For Zn3SnTe4 (P4/mmm), I determine with MACE-MPA-0 calculations in MACE the pressure at which the density comes to 6.644 g/cm³ within 0.030 g/cm³. I could only run calculations at 0, 1, 2 and 4 GPa, so the answer is restricted to these settings.

The initial run at 0 GPa gives a value of 6.497 g/cm³.
At this point my result was too low. It is known that pressure raises the density, so the next setting I chose was 2 GPa, and it yielded 6.776 g/cm³.
The last two runs, joined by a straight line, put the target at roughly 1.1 GPa. At 1 GPa, the nearest available setting, I find 6.643 g/cm³.
This is close enough to 6.644 g/cm³ to meet the tolerance, and I stopped there.